The biaxial strain in the (0001) plane required for the mean nearest-neighbour distance of Hf3TiN4 (R-3m) to reach 2.254 Å, within a tolerance of 0.001 Å, is located by a series of optB88-vdW runs in SIESTA. Runs could be performed at 0, +1, +2 and +3 % only.

The first run, at 0 %, gives 2.236 Å.
+1 % was tried next, because the value so far was too low and stretching a crystal usually moves its atoms apart. It gave 2.245 Å.
A linear estimate from the last two runs places the target near +2.0 %, so the closest available setting, +2 %, is used next and yields 2.254 Å.
The result falls within the tolerance, and the search was terminated at this point.